Using GPAW and WC, a series of runs was performed on Ga2TeS2 (I4_1md) to locate the share of Ga replaced by Al at which its density equals 3.2 g/cm³ within 0.1 g/cm³. Calculations are available only at 0, 25, 50, 75 and 100 %.

Starting at 25 %, the calculation returns 4.1 g/cm³. As the value exceeds the target and the direction is not yet known, the next run is placed at 50 %. It gives 3.8 g/cm³. According to a straight line through the last two values, the target should be met at roughly 100 %. The run at 100 %, the nearest setting available, gives 3.3 g/cm³. This agrees with the target of 3.2 g/cm³ within the tolerance, and the search ends after three runs.